Using TPSS in Quantum ESPRESSO, we search for the strain along [010] under uniaxial stress at which the minimum direct gap of Li5PS4Cl2 (Amm2) equals 3.037 eV, give or take 0.005 eV. Structural relaxation was carried out earlier with r2SCAN and not repeated for these calculations. Calculations are available only at -1.5, -0.75, 0, +0.75 and +1.5 %, so the answer has to be one of these settings.

At 0 %, the starting point, the result is 3.063 eV. The result lies above the target, and the direction is not yet known, so we add a run at -0.75 %. It gives 3.039 eV. Since this is within the tolerance of the target value, the search is complete after two runs.